**Biaxial strain in the (001) plane as a control parameter for the volume per atom of CrPO4 (Cmcm)**

At which biaxial strain in the (001) plane does the volume per atom of CrPO4 (Cmcm) come to 11.01 Å³, within 0.04 Å³? This is determined from MACE-MPA-0 calculations carried out in MACE. Only the settings -3, -1.5, 0, +1.5 and +3 % are accessible to the calculations.

A first calculation at +3 % gives 11.25 Å³.

The current value is too high. It is known that stretching a crystal usually gives it more volume. The search therefore moves to +1.5 %, which yields 11.03 Å³. This value meets the target of 11.01 Å³ within the tolerance, and no further run is needed.